This search looks through 9 crystals that contain caesium for a minimum direct gap of 1.0 eV, within 0.2 eV. I ran HSE06@PBE calculations in GPAW 26.7.0 for one candidate after another. The crystal structures were relaxed beforehand with PBE. The candidates and their known mean atomic mass are as follows.

```
candidate	structure	mean atomic mass (u)
Cs3Sb2Br9	P-3m1	97.24
CsRbICl	R3m	95.18
CsKTe3	Cmc2_1	110.96
CsRb3ICl3	Pm-3m	77.82
CsYCdSe3	Cmcm	95.19
CsRbLi4Br6	C2/m	60.46
Cs5AgSe3	P-62m	112.15
Cs2SnI6	Fm-3m	127.33
CsBaBr3	Pnma	101.99
```

For crystals that contain caesium, earlier results show that a higher mean atomic mass mostly goes with a smaller minimum direct gap, and I choose the next candidate on that basis.

1. I started with CsRbICl and obtained 4.7 eV.
2. Since the value exceeds the target, I took Cs2SnI6, whose mean atomic mass is higher at 127.33 u. The result was 1.0 eV.

With this result inside the tolerance, I have found the crystal, after two runs.